Using GPAW with PBE+D3(BJ), the minimum direct gap is calculated for one candidate at a time, to find which of 10 sheets that contain selenium has a value of 0.97 eV, within 0.04 eV.

For each candidate, the mean nearest-neighbour distance has been calculated before, and the values are given in the table below.

| candidate | form | mean nearest-neighbour distance (Å) |
|---|---|---|
| Mo2Se3S | single layer | 2.465 |
| Bi2Se3 | turned 180°, Se over Se | 2.898 |
| Ti2SeS3 | single layer | 2.426 |
| WSe2 | 4 layers | 2.535 |
| HfSe2 | turned 180°, Se over Se | 2.691 |
| GaInSeS | turned 180°, Se over In | 2.508 |
| Ga3InSe2S2 | single layer | 2.421 |
| ZrSe2 | 4 layers | 2.683 |
| Sc3BiTe5Se | 2 layers | 2.814 |
| SnSb2Te2Se2 | single layer | 2.923 |

Among sheets that contain selenium, the minimum direct gap has mostly been found to decrease as the mean nearest-neighbour distance becomes larger in earlier results, so this helped decide which candidate to try next.

The first candidate is GaInSeS, and its minimum direct gap comes out as 1.33 eV. This is too high, so the next candidate has a larger mean nearest-neighbour distance: ZrSe2, with 2.683 Å. It gives 1.02 eV. The last two results give a straight line. The target lies at a mean nearest-neighbour distance of about 2.711 Å. Of the candidates left, HfSe2 is closest (2.691 Å). It gives 0.97 eV. Since this lies within the tolerance, this crystal is the one being searched for.